Which pressure gives Ga2AsP (P3m1) a minimum direct gap of 1.667 eV? A deviation of up to 0.010 eV is accepted. The minimum direct gap is calculated with G0W0@PBEsol in VASP 6.6.1. The structures were relaxed beforehand with PBEsol. Only 0, 1.5, 3 and 4.5 GPa are open to calculation.

Start at 1.5 GPa. This gives 1.595 eV. The value is too low, and one point gives no direction. A second run at 3 GPa gives 1.667 eV. This meets the target, 1.667 eV, within the tolerance. The search took two runs.